# Crystals with the zinc-blende structure: looking for a chosen width of the top valence band

Among 11 crystals with the zinc-blende structure, we want one whose width of the top valence band comes to 1.4 eV, within 0.2 eV. Calculations run one candidate at a time with PBEsol in the unnamed plane-wave code.

Earlier calculations give the shortest interatomic distance of each candidate, listed below.

```json
[
  {"candidate": "CsBr", "shortest distance (Å)": 3.472},
  {"candidate": "PbS", "shortest distance (Å)": 2.833},
  {"candidate": "ZnS", "shortest distance (Å)": 2.319},
  {"candidate": "GaP", "shortest distance (Å)": 2.355},
  {"candidate": "TlBr", "shortest distance (Å)": 3.166},
  {"candidate": "BN", "shortest distance (Å)": 1.561},
  {"candidate": "BP", "shortest distance (Å)": 1.957},
  {"candidate": "LiF", "shortest distance (Å)": 1.867},
  {"candidate": "CdTe", "shortest distance (Å)": 2.810},
  {"candidate": "SiC", "shortest distance (Å)": 1.887},
  {"candidate": "AlP", "shortest distance (Å)": 2.369}
]
```

Among crystals with the zinc-blende structure, a larger shortest interatomic distance has mostly gone with a smaller width of the top valence band in earlier results. We use that to guide the choice.

1. The search begins with SiC. Its width of the top valence band is 4.8 eV.
2. The result is too high, so the next shortest interatomic distance should be larger. PbS has 2.833 Å. It gives 2.0 eV.
3. A linear estimate based on the last two results gives a shortest interatomic distance of roughly 3.036 Å. Among those left, TlBr is closest at 3.166 Å. Its result is 1.4 eV.

This crystal meets the requirement, which finishes the search after three runs.